For Si (I4/mmm), the share of Si replaced by Ge is sought at which the Poisson's ratio equals 0.2454 to within 0.0030. The calculations use Tersoff in LAMMPS 22 Jul 2025. Calculations are possible at 0, 37.5, 62.5, 87.5 and 100 % and at no other settings.

The first run, at 0 %, gives 0.3087. The first value, obtained at the extreme setting, exceeds the target. Only one side is left open, and the next run, with 37.5 %, gives 0.2814. The last two runs, joined by a straight line, point to about 87 %. At 87.5 %, the nearest setting available, the result is 0.2515. A straight line through the last two runs reaches the target at about 98 %. The nearest setting available is 100 %, which gives 0.2448. This is within the tolerance, and the search ends here.

All runs described above are listed below in the order in which they were made.

| share replaced (%) | Poisson's ratio |
|---|---|
| 0 | 0.3087 |
| 37.5 | 0.2814 |
| 87.5 | 0.2515 |
| 100 | 0.2448 |